## Screening crystals of space group Cmmm by volume per atom

One of 9 crystals of space group Cmmm is to be found whose volume per atom is 11.5 Å³, to within 0.1 Å³. SevenNet-0+D3(BJ) calculations in SevenNet treat one candidate at a time. Each candidate's mean atomic mass, known in advance, is given below.

```
candidate  mean atomic mass (u)
La2YTaO7                  59.97
LiGaBr4                   66.05
HfSnO4                    60.20
GePbO4                    57.30
BaSrHf2O6                 67.79
LiLa4AuO8                 63.40
LiLa4AgO8                 57.03
LiLa4CuO8                 53.87
TiSnO4                    38.43
```

In earlier results for crystals of space group Cmmm, mean atomic masses and volumes per atom mostly rise together. A higher mean atomic mass thus suggests a larger volume per atom.

The search starts with GePbO4, which gives 11.9 Å³.

Too high, so next a crystal with a lower mean atomic mass: LiLa4CuO8, at 53.87 u. It gives 12.9 Å³.

Here the rule of thumb fails: LiLa4CuO8 moved the result away from the target. Mean atomic mass is not the whole story. The search goes on. Since the value is too high, the next candidate has a lower mean atomic mass: TiSnO4, with 38.43 u. Result: 11.5 Å³.

This matches the target of 11.5 Å³, so this crystal is the one sought. The search ends after three runs.